### Crystals that contain aluminium: picking a crystal with the desired band gap

The question is which of these 12 crystals that contain aluminium has a band gap of 0.391 eV, within 0.090 eV. The band gap is calculated with RPBE in GPAW 26.7.0, one candidate at a time. Before these calculations, the structures had been relaxed with PBEsol.

The mean atomic mass is already known for every candidate and is listed below.

| candidate | mean atomic mass (u) |
|---|---|
| Al5Ni2IrRu (Pmm2) | 60.62 |
| BaAlPt (P-6m2) | 119.80 |
| AlInCu2O4 (P-3m1) | 41.61 |
| AlGaInSb3 (Imm2) | 96.13 |
| InAlN2 (P3m1) | 42.45 |
| AlGaIn2O6 (Cm) | 42.23 |
| Al2In2BAs5 (Cm) | 66.90 |
| ScAl2In3N6 (P31m) | 43.95 |
| Al5Ga2InSb2As6 (Pm) | 67.64 |
| AlGa2N3 (P6_3mc) | 34.74 |
| Al2GaInSb2As2 (Pm) | 78.98 |
| SrHfAl2O6 (P4/mmm) | 41.61 |

Earlier results for crystals that contain aluminium show that those with a higher mean atomic mass mostly have a smaller band gap. That guides the choice of the next candidate.

The search begins with BaAlPt, which gives 0.000 eV. That is too low, so the next pick has a lower mean atomic mass: AlGaInSb3, with 96.13 u. It gives 0.353 eV. This is close enough to 0.391 eV, and the search ends here after two runs.